Sought is the pressure at which In2SbAs (P3m1) has a volume per atom of 30.15 Å³, within 0.10 Å³. Calculations with r2SCAN in VASP are used. Calculations can be carried out only at 0, 1.5, 3 and 4.5 GPa.

A first run is made at 4.5 GPa, giving 29.49 Å³. It is known that pressure lowers the volume per atom. With the current value too low, 3 GPa was therefore chosen next, and 30.17 Å³ was obtained. Since the target is reached within the tolerance, the search is complete. Interpolating between the runs, a value of exactly 30.15 Å³ is expected at about 3.04 GPa.